Out of 14 crystals that contain boron, we want the one with a density of 2.6 g/cm³ within 0.1 g/cm³. The density comes from MACE-MPA-0+D3(BJ) calculations in MACE 0.3.16, done candidate by candidate. The table below lists the mean atomic mass of each candidate, which is already known.

| candidate | structure | mean atomic mass (u) |
|---|---|---|
| InB3AsN3 | Pmm2 | 33 |
| GaB3PN3 | Cm | 22 |
| GaBP2 | R3m | 36 |
| B4As3N | P-43m | 35 |
| KBH8O7 | P-1 | 10 |
| Ga5BN6 | R3 | 37 |
| B3AsP2 | I-4m2 | 28 |
| B6Sb5N | P31m | 57 |
| NbBO4 | I4_1/amd | 28 |
| YSc3B4O12 | R32 | 23 |
| NaBF4 | Cmcm | 18 |
| SrLi4B2O6 | P4_2/mnm | 18 |
| In7BAs2P6 | Pm | 72 |
| Al2InBN4 | Amm2 | 29 |

For crystals that contain boron, earlier results show a density that is mostly higher where the mean atomic mass is higher. We let this guide which candidate to try. The first candidate is GaB3PN3. Its density comes out as 3.2 g/cm³. That is too high, so next we take a crystal with a lower mean atomic mass: NaBF4, whose mean atomic mass is 18 u. It gives 2.5 g/cm³. The result lies within the tolerance, so this crystal is the one we wanted.